**Tuning the mean nearest-neighbour distance of BaNi3O4 (Cmmm) by changing the biaxial strain in the (001) plane**

The task: find the biaxial strain in the (001) plane at which BaNi3O4 (Cmmm) has a mean nearest-neighbour distance of 1.9597 Å, give or take 0.0020 Å. Calculations with r2SCAN, run in the unnamed plane-wave code, will answer it. In this tutorial, the only settings we can run are -4.5, -3, -1.5 and 0 %.

To begin, a run at −3 % yields 1.9411 Å. So far the value is too low. Since stretching a crystal usually moves its atoms apart, the next setting should lie on the side this points to, so we try 0 %. It gives 1.9731 Å. From the last two runs, a linear estimate puts the target at roughly −1.3 %. We take −1.5 %, the nearest available setting, and obtain 1.9601 Å. Here the result matches the target of 1.9597 Å within the tolerance, and the search ends.